The question now is at which biaxial strain in the (010) plane the density of WMo3Se8 (Pmm2) reaches 7.691 g/cm³, to within 0.020 g/cm³. I answer it with rev-vdW-DF2 calculations in Quantum ESPRESSO 7.5. I can only run the calculation at -3.6, -2.4, -1.2 and 0 %, so I will restrict the search to these settings.

To start, I take 0 % and get 7.416 g/cm³. The value so far is too low. Since stretching a crystal usually lowers its density, I move to -2.4 %, which gives 7.699 g/cm³. This is near enough to 7.691 g/cm³, and the search is finished. For exactly 7.691 g/cm³, interpolation between the runs gives about -2.33 %.